Screening crystals that contain indium by minimum direct gap

One of 11 crystals that contain indium is to be found whose minimum direct gap is 1.2 eV, to within 0.1 eV. vdW-DF calculations in SIESTA 5.4.2 treat one candidate at a time. The geometries come from a prior relaxation with PBEsol.

Each candidate's mean atomic mass, known in advance, is given below.

| candidate | structure | mean atomic mass (u) |
|---|---|---|
| Al2Ga3InP6 | R3 | 47 |
| In2Se3 | P6_1 | 93 |
| NaInSe2 | R-3m | 74 |
| AlInO3 | R3c | 38 |
| Sc2Al2GaInN6 | C2 | 34 |
| In4Te2SeS | Cm | 103 |
| YSc2InN4 | Pmmm | 44 |
| ScInN2 | C2/m | 47 |
| YSc3Ga3In2N9 | P31m | 44 |
| ScAlGaInO6 | R3 | 35 |
| VInO4 | I4_1/a | 38 |

Guide: among crystals that contain indium, earlier results link a higher mean atomic mass with a smaller minimum direct gap in most cases.

Starting with YSc3Ga3In2N9, the calculation gives 2.1 eV. Too high, so next a crystal with a higher mean atomic mass: NaInSe2, at 74 u. It gives 1.5 eV. Drawing a straight line through the last two results gives a mean atomic mass of about 89 u. The closest remaining crystal is In2Se3, at 93 u, with 1.2 eV. This crystal meets the target 1.2 eV, and the search ends.